For AlBi3O6 (R3), which biaxial strain in the (0001) plane gives a minimum direct gap of 4.187 eV, to within 0.020 eV? Calculations with PBE0@PBE, run in GPAW, will tell us. Structural relaxation was done beforehand, with PBE. Calculations can only be run at the following settings: -3, -1.5, 0, +1.5 and +3 %.

At 0 %, the first calculation gives 4.288 eV.

The value is too high. A second run, at +3 %, is needed to see which direction helps, and it gives 4.081 eV.

From a straight line through the two most recent points, the target lies near +1.5 %. At +1.5 %, the nearest available setting, the result is 4.176 eV.

This meets the target: at +1.5 %, the result is 4.176 eV. The search took three runs.